## Volume per atom of Al2CoRu (P4/mmm) as a function of pressure

Which pressure gives Al2CoRu (P4/mmm) a volume per atom of 12.257 Å³, within 0.030 Å³? This is found by calculation, with PBEsol in CP2K 2026.2. The choice is restricted to 0, 3, 6 and 9 GPa.

At 0 GPa, the first calculation gives 12.425 Å³. So far the result is too high. It is known that pressure lowers the volume per atom. The search therefore moves to 6 GPa, which gives 12.078 Å³. The last two runs, joined by a straight line, point to about 2.9 GPa. The run is made at 3 GPa, the nearest setting, and gives 12.245 Å³. That meets the target of 12.257 Å³ within the tolerance, so no further runs are needed.